Target band gap among crystals that contain scandium

r2SCAN calculations in VASP, one candidate at a time, seek a band gap of 1.16 eV (within 0.10 eV) among 13 crystals that contain scandium. Structures had been relaxed with PBEsol before these calculations.

Each candidate's mean atomic mass is known beforehand and listed below.

| candidate | structure | mean atomic mass (u) |
|---|---|---|
| YSc2InN4 | P2/m | 43.7 |
| NaScZr2O6 | Pmm2 | 34.6 |
| ScCuF4 | R-3m | 30.7 |
| Sc5In2N7 | I4/mmm | 39.5 |
| MgSc2S4 | spinel | 34.6 |
| ScIn3O6 | R3 | 48.5 |
| CuScO2 | P6_3/mmc | 35.1 |
| Y2ScAlO6 | P4/mmm | 34.6 |
| Sc2AlIn2N5 | R3m | 41.7 |
| YScN2 | P2/m | 40.5 |
| ScGa2Mo | Pmm2 | 70.1 |
| Sc6InSnC2 | Fm-3m | 52.7 |
| LiScNbAlO6 | Pm | 26.8 |

For crystals that contain scandium, earlier results link a higher mean atomic mass mostly to a smaller band gap. The search uses this to choose candidates. MgSc2S4 comes first and gives 2.00 eV. Too high, hence a higher mean atomic mass. Sc2AlIn2N5, at 41.7 u, gives 1.43 eV. A straight line through the last two results puts the target at a mean atomic mass of about 45.1 u. Of those left, YSc2InN4 comes nearest (43.7 u) and gives 1.19 eV. The value falls inside the tolerance, so the search stops with this crystal.